## Screening crystals of space group R-3m for a prescribed density

Which of 16 crystals of space group R-3m has a density of 5.9 g/cm³, within 0.4 g/cm³? Candidates are calculated one at a time with EAM in LAMMPS 22 Jul 2025.

The table gives the known mean atomic mass for every candidate.

```
candidate  mean atomic mass (u)
PdPt3                     172.9
Ag                        107.9
FeCo2Pd4                   85.6
Zr2FeCo3                   69.2
Co2Ni2Pd                   68.3
Fe2Co3Ni3                  58.1
Fe2Ni5                     57.9
TiMo3                      83.9
Co5Pd2                     72.5
AlNi                       42.8
FeCo2Ni                    58.1
Fe2Pd3                     86.2
AlAg                       67.4
AgPd                      107.1
AlMo3                      78.7
Ag2Au5                    171.5
```

The choice of candidates is guided by earlier results for crystals of space group R-3m. In these, the density is mostly higher when the mean atomic mass is higher.

1. Candidate 1 is Fe2Ni5. Its density is 8.8 g/cm³.
2. The value lies above the target. The next choice is AlNi, with a lower mean atomic mass of 42.8 u. It gives 5.8 g/cm³.

This crystal is the one that was sought. Its value matches the target of 5.9 g/cm³ within the tolerance.